Among 9 crystals that contain aluminium, which one has an effective electron mass of 3.22 mₑ, within 0.10 mₑ? We calculate the effective electron mass one candidate at a time with r2SCAN+D3(BJ)-ATM in the unnamed code.

From earlier calculations we already know the band gap of each candidate, which is listed here:

```
candidate           band gap (eV)
AlCl3 (C2/m)                5.860
Sc2AlGaN4 (Cm)              1.401
Al2O3 (Pna2_1)              6.052
AlCdNO (Pmc2_1)             1.178
Al3Sb2As (P3m1)             0.720
Al2SbAs (P3m1)              1.032
Al3CuP2Se2 (P-4m2)          1.186
ScAlO3 (R3c)                5.272
YV2AlO8 (I-4)               2.439
```

Among earlier results for crystals that contain aluminium, those with a larger band gap mostly have a larger effective electron mass, so that is what guides the choice here. First up is Al3Sb2As, which gives 0.21 mₑ. The value is too low. The next choice is therefore ScAlO3, which has a larger band gap of 5.272 eV, and its result is 3.16 mₑ. So this is the crystal we were looking for.